# A target density among crystals that contain scandium

Calculations with r2SCAN0 in VASP are run on 9 crystals that contain scandium in turn. The aim is a density of 7.5 g/cm³. The tolerance is 0.2 g/cm³.

The following table lists the mean atomic mass of the candidates, which is already known.

```
candidate     structure  mean atomic mass (u)
ScRhS      half-Heusler                  60.0
ScAlN2            P-4m2                  25.0
ScInS2             R-3m                  56.0
Sc3AlN4           P-43m                  27.2
NaScS2             R-3m                  33.0
ScN         zinc blende                  29.5
ScRhSe     half-Heusler                  75.6
KScS2              R-3m                  37.0
ScRhTe     half-Heusler                  91.8
```

Earlier results for crystals that contain scandium show that those with a higher mean atomic mass mostly have a higher density. This guides the choice of candidates.

The search starts with Sc3AlN4. The result is 3.4 g/cm³.

The value is too low. ScRhSe is calculated next, because its mean atomic mass of 75.6 u is higher. The result is 6.9 g/cm³.

The last two results define a straight line in mean atomic mass. This line meets the target near 83.9 u. ScRhTe is nearest to that, at 91.8 u, and gives 7.5 g/cm³.

ScRhTe gives 7.5 g/cm³. This meets the target of 7.5 g/cm³. The search took three runs.